Calculations with PBEsol in VASP are carried out at several values of the biaxial strain in the (001) plane until the mean nearest-neighbour distance of ZrTiPb2O6 (P4mm) lies within 0.0010 Å of 2.0726 Å. The available runs are limited to the settings -0.8, 0, +0.8 and +1.6 %.

Starting at 0 %, one obtains 2.0664 Å. The value so far is too low. Since stretching a crystal usually moves its atoms apart, the next setting is +1.6 %, which gives 2.0800 Å. Drawing a straight line through the two latest results gives roughly +0.73 %. The run is made at +0.8 %, the nearest available, and returns 2.0729 Å. The result meets the target within the tolerance, and the search stops here, after three runs.